**The minimum direct gap of crystals that contain selenium and the search for a target value**

We look among 12 crystals that contain selenium for a minimum direct gap of 0.38 eV within 0.08 eV, calculating one candidate after another with PW91 in VASP.

Candidates with their known mean atomic mass:

```
candidate	structure	mean atomic mass (u)
ZrPbSeO2	P4/mmm	81.9
LiGaSeS	I2_12_12_1	46.9
GeSe	R3m	75.8
MgCdSeS	R3m	61.9
ZnSe	zinc blende	72.2
Li2Se	antifluorite	31.0
CdSe	zinc blende	95.7
GaAgSe2	I-42d	83.9
GaCuSeS	I2_12_12_1	61.1
PbSe	rock salt	143.1
SrAl2B2Se7	R32	59.7
Pb4Te2SeS	P2/m	149.4
```

The choice is guided by earlier results for crystals that contain selenium: a higher mean atomic mass mostly means a smaller minimum direct gap. LiGaSeS comes first and yields 2.45 eV. The result is too high. PbSe, with the higher mean atomic mass of 143.1 u, follows and gives 0.39 eV. The result meets 0.38 eV within the tolerance, and this crystal is the one looked for.